For Mg2Zn3CdO6 (P3m1), the aim is a mean nearest-neighbour distance of 2.1188 Å, within 0.0030 Å. The question is what biaxial strain in the (11-20) plane gets there, and PET-OMat-S calculations in UPET answer it. Not every setting is open to calculation. Runs can be carried out at -2.4, -1.2, 0, +1.2 and +2.4 % only.

At 0 %, the starting point, the result is 2.1710 Å. The result so far is too high, and physics points the way: stretching a crystal usually moves its atoms apart. Moving accordingly to −1.2 % gives 2.1452 Å.

A linear estimate puts the target at about −2.4 %. With −2.4 % as the closest available setting, the calculation returns 2.1180 Å. Done: −2.4 % gives 2.1180 Å, which meets the target after three runs.

Laid out in order, the runs described above look like this.

| strain (%) | mean nearest-neighbour distance (Å) |
|---|---|
| 0 | 2.1710 |
| −1.2 | 2.1452 |
| −2.4 | 2.1180 |